# Computational screening of films with (100) faces by electron affinity

Among 10 films with (100) faces, we search for one with an electron affinity of 4.018 eV within 0.100 eV. Candidates are computed one by one using LDA in VASP.

As a starting point, the table below gives the band gap of each candidate from earlier calculations.

| candidate | crystal structure | film | band gap (eV) |
|---|---|---|---|
| ZrO2(100) | P4_2/nmc | 3.6 Å | 3.57 |
| CeO2(100) | I4_1/amd | 4.2 Å | 1.67 |
| LaLuO3(100) | Pnma | 5.9 Å | 2.99 |
| TiO2(100) | Pbcn | 4.5 Å | 3.03 |
| SnO2(100) | I4_1/amd | 6.0 Å | 1.27 |
| Li2HfO3(100) | C2/m | 14.0 Å | 4.06 |
| Li3ICl2(100) | I4/mmm | 7.8 Å | 3.11 |
| AlGaO3(100) | C2/m | 5.8 Å | 3.20 |
| ZnHgF4(100) | Cmmm | 10.5 Å | 1.35 |
| Ga2S3(100) | Imm2 | 3.6 Å | 2.60 |

Within films with (100) faces, previous results link a larger band gap mostly to a smaller electron affinity. The next candidate is chosen with this in mind. For Li3ICl2(100), the first candidate, the calculated electron affinity is 2.153 eV. A smaller band gap is needed, and CeO2(100) (1.67 eV) is calculated next, returning 4.041 eV. This identifies the crystal sought, which concludes the search.